The surface energy of films with (110) faces that contain copper: a targeted screening

Which of 11 films with (110) faces that contain copper has a surface energy of 1.39 J/m², within 0.02 J/m²? We calculate the surface energy one candidate at a time with EAM in LAMMPS.

The table below gives the mean nearest-neighbour distance of each candidate, taken from earlier calculations.

```json
[
  {"candidate": "Fe2NiCu(110)", "crystal structure": "P4/mmm", "film": "3.6 Å", "mean nearest-neighbour distance (Å)": 2.4898},
  {"candidate": "CoCu2Ag(110)", "crystal structure": "P4/mmm", "film": "5.7 Å", "mean nearest-neighbour distance (Å)": 2.5275},
  {"candidate": "Co2Cu(110)", "crystal structure": "I4/mmm", "film": "7.2 Å", "mean nearest-neighbour distance (Å)": 2.4853},
  {"candidate": "Cu(110)", "crystal structure": "fcc", "film": "13.9 Å", "mean nearest-neighbour distance (Å)": 2.5244},
  {"candidate": "NiCu2(110)", "crystal structure": "Immm", "film": "10.2 Å", "mean nearest-neighbour distance (Å)": 2.4976},
  {"candidate": "CoNi2Cu(110)", "crystal structure": "P4mm", "film": "7.1 Å", "mean nearest-neighbour distance (Å)": 2.4842},
  {"candidate": "CuAu3(110)", "crystal structure": "P4/mmm", "film": "8.1 Å", "mean nearest-neighbour distance (Å)": 2.6363},
  {"candidate": "FeCu3(110)", "crystal structure": "P4/mmm", "film": "5.4 Å", "mean nearest-neighbour distance (Å)": 2.5258},
  {"candidate": "Al7Cu(110)", "crystal structure": "Pmmm", "film": "11.4 Å", "mean nearest-neighbour distance (Å)": 2.7594},
  {"candidate": "Zr2Cu(110)", "crystal structure": "C2/m", "film": "6.0 Å", "mean nearest-neighbour distance (Å)": 2.7296},
  {"candidate": "CoCu3(110)", "crystal structure": "Pmmm", "film": "8.1 Å", "mean nearest-neighbour distance (Å)": 2.5018}
]
```

Earlier results for films with (110) faces that contain copper show that those with a larger mean nearest-neighbour distance mostly have a lower surface energy, and this guided the choice of candidates.

1. We begin with Fe2NiCu(110), which gives 1.62 J/m².
2. The result is above the target, so CoCu2Ag(110), with a larger mean nearest-neighbour distance of 2.5275 Å, is calculated next and gives 1.39 J/m².

Its value matches the target of 1.39 J/m² within the tolerance, so this crystal is the one the search was looking for.